### Screening films with (110) faces for a target ionisation energy

Aim: among 10 films with (110) faces, find one with an ionisation energy of 6.261 eV, within 0.100 eV. Candidates are calculated one by one with HSE06 in VASP 6.6.1. Structures come from an earlier relaxation with r2SCAN. Earlier calculations give the band gap of each candidate:

| candidate | crystal structure | film | band gap (eV) |
|---|---|---|---|
| HgS(110) | zinc blende | 22.9 Å | 0.85 |
| ScAlN2(110) | P4/mmm | 19.3 Å | 2.14 |
| GaCuSe2(110) | I-42d | 4.0 Å | 3.07 |
| ZnO(110) | rock salt | 9.0 Å | 1.55 |
| Ca2AuBi(110) | Heusler | 10.6 Å | 0.40 |
| TiRhAs(110) | half-Heusler | 10.3 Å | 0.55 |
| LaVO4(110) | I4_1/amd | 7.9 Å | 4.42 |
| CsCl(110) | CsCl type | 11.2 Å | 5.40 |
| InCuSe2(110) | I-42d | 4.1 Å | 2.26 |
| YPtSb(110) | half-Heusler | 9.2 Å | 0.22 |

For films with (110) faces, earlier results suggest that the ionisation energy is mostly higher where the band gap is larger, so the choice follows the band gap.

The first candidate, ScAlN2(110), gives 4.235 eV. The result is too low. Next comes LaVO4(110), whose band gap is larger (4.42 eV). It gives 8.114 eV. A straight line through the two latest results reaches the target at a band gap of about 3.33 eV. Next is GaCuSe2(110), the closest left at 3.07 eV, giving 6.323 eV. This is the crystal that was wanted, and the search ends.